This brief searches 16 crystals of three elements for one whose minimum direct gap is 0.813 eV, to within 0.100 eV. Each candidate is calculated in turn with LDA, using CP2K 2026.2.

For each candidate, the mean nearest-neighbour distance is already available from earlier calculations.

```
candidate,structure,mean nearest-neighbour distance (Å)
Mg2TeS,P3m1,2.53
Ga2AsP,P3m1,2.37
MgCdSe2,R-3m,2.75
Na3AsS4,I-43m,2.42
Y5InN6,C2/m,2.36
SiGeO4,F-43m,1.61
B5P3N2,R3m,1.72
Al7SbAs6,I-4m2,2.46
ZnAl2Se4,spinel,2.46
Al5Sb4As,R3m,2.58
Al2CO,P-6m2,1.97
Al2GaSb3,I-4m2,2.63
Al4GaN5,R3m,1.88
Tl3SbSe3,R3m,2.80
ScAgI4,P2/m,2.86
Si2SnO6,C222,1.64
```

Within crystals of three elements, those with a larger mean nearest-neighbour distance have mostly shown a smaller minimum direct gap in earlier results, and this guides the search. We start with Al7SbAs6, which gives 1.238 eV. Since the value is too high, we turn to Al2GaSb3, with a larger mean nearest-neighbour distance of 2.63 Å. The result is 0.780 eV. The result is close enough to 0.813 eV, so this crystal is the one the search was looking for.